Which of these 12 crystals that contain calcium reaches a volume per atom of 22.84 Å³ (within 0.60 Å³)? We check one candidate after another with PBE calculations in VASP 6.6.1. The table below gives the mean atomic mass of each candidate, which is known beforehand.

| candidate | structure | mean atomic mass (u) |
|---|---|---|
| CaF7 | Im-3m | 21.6 |
| CaRu | WC type | 70.6 |
| CaH3 | P6mm | 10.8 |
| CaGe4N | P6/mmm | 57.4 |
| Ca2Sn2N | P4/mmm | 66.3 |
| Ca2AsF | R-3m | 43.5 |
| CaC | Cmcm | 26.0 |
| CaO | wurtzite | 28.0 |
| CaAl4O | F-43m | 27.3 |
| Ca2Ti2N | P-3m1 | 38.0 |
| Ca2Al2O | P4mm | 30.0 |
| Ca2PbSe3 | P6/mmm | 87.4 |

The choice is guided by a trend seen in earlier results for crystals that contain calcium: the ones with a higher mean atomic mass mostly have a larger volume per atom.

1. We start with Ca2Ti2N, which gives 20.79 Å³.
2. To bring the value up, we choose a crystal with a higher mean atomic mass, namely Ca2AsF (43.5 u). The result is 22.69 Å³.

This is close enough to the target of 22.84 Å³, so the search ends with this crystal after two runs.